Crystals of space group Amm2: looking for a suitable shear modulus

Here is the search for a shear modulus of 49 GPa, within 1 GPa, among 12 crystals of space group Amm2. The shear modulus was calculated for one candidate at a time, with CHGNet 0.3.0 in the chgnet package.

Earlier calculations already give us the volume per atom for every candidate, listed here:

| candidate | volume per atom (Å³) |
|---|---|
| RuWO5 | 13.5 |
| VIn2PO8 | 13.4 |
| LiTiWO5 | 12.1 |
| Ba2NbFeO6 | 14.1 |
| LaLu2AlO6 | 12.9 |
| LaLu2FeO6 | 13.3 |
| Mg2CrSO8 | 12.0 |
| Mn2SeSO8 | 13.3 |
| TaWO5 | 14.2 |
| NaHf2FeO6 | 14.0 |
| NaLiMg2V2O8 | 11.9 |
| Mg2CrSeO8 | 12.7 |

Earlier results for crystals of space group Amm2 show that those with a larger volume per atom mostly have a higher shear modulus, and I used that to guide the choice.

For LiTiWO5, the first candidate, the shear modulus came out as 27 GPa. Being below the target, this pointed towards a larger volume per atom, so I took VIn2PO8 next, with a volume per atom of 13.4 Å³, and got 27 GPa. Too low, so I moved to a crystal with a larger volume per atom, namely TaWO5 (14.2 Å³), which gave 49 GPa. This crystal fits the target, so no further candidates needed checking.